Finding the biaxial strain in the (0001) plane that gives AlGaAsP (P3m1) a desired mean nearest-neighbour distance

Using tblite with GFN1-xTB, we looked for the biaxial strain in the (0001) plane at which AlGaAsP (P3m1) attains a mean nearest-neighbour distance of 2.436 Å, accepting results within 0.001 Å. Runs are available at -1, -0.5, 0, +0.5 and +1 % and at no other settings.

A first run at 0 % returns 2.432 Å. The value so far is too low. Since stretching a crystal usually moves its atoms apart, the next run moved to +1 %, which gave 2.439 Å.

From a straight line through the last pair of results, the target should be reached near +0.57 %. The nearest setting available to us is +0.5 %, and it yields 2.436 Å. That result lies within the tolerance, and no further runs were needed. The search took three runs in total.